Which of the 13 crystals of four elements has an effective hole mass within 0.100 mₑ of 1.125 mₑ? I calculated the candidates in turn with LDA, using GPAW. These values refer to structures relaxed beforehand with PBE.

For each candidate, the minimum direct gap from earlier calculations is as follows.

| candidate | structure | minimum direct gap (eV) |
|---|---|---|
| LuTaPb2O6 | R3 | 1.690 |
| Hf2TiSiO8 | Cmm2 | 2.017 |
| Zn3CdSe2S2 | P3m1 | 0.465 |
| TaPb2BiO6 | Amm2 | 1.935 |
| BaZrAl2O6 | R32 | 3.020 |
| GaInHgTe4 | I-4 | 0.459 |
| LuScBi2O6 | P3m1 | 1.624 |
| Al2InAs2P | Imm2 | 0.926 |
| ZnCdSn2O6 | R3 | 0.994 |
| AlGa2InP4 | Pm | 1.104 |
| Al10SbAsP8 | Pm | 0.374 |
| HfSi2GeO8 | Cm | 3.610 |
| AlTlSiO4 | P6_3 | 4.102 |

Among crystals of four elements, a larger minimum direct gap has generally gone together with a larger effective hole mass in earlier results. The selection here is guided accordingly. The calculation for Zn3CdSe2S2, the first candidate, gives 0.261 mₑ. Too low, so AlGa2InP4 was next, as its minimum direct gap of 1.104 eV is larger. The result was 0.239 mₑ. Contrary to the expected trend, AlGa2InP4 took the result further from the target. The minimum direct gap alone does not decide the outcome. Since the result is below the target, I chose a crystal with a larger minimum direct gap, namely TaPb2BiO6 (1.935 eV), which gave 0.680 mₑ. A linear estimate from the last two results points to a minimum direct gap near 2.774 eV. The closest remaining candidate is BaZrAl2O6, at 3.020 eV, which gives 1.075 mₑ. That matches the target of 1.125 mₑ, so this crystal is the one looked for.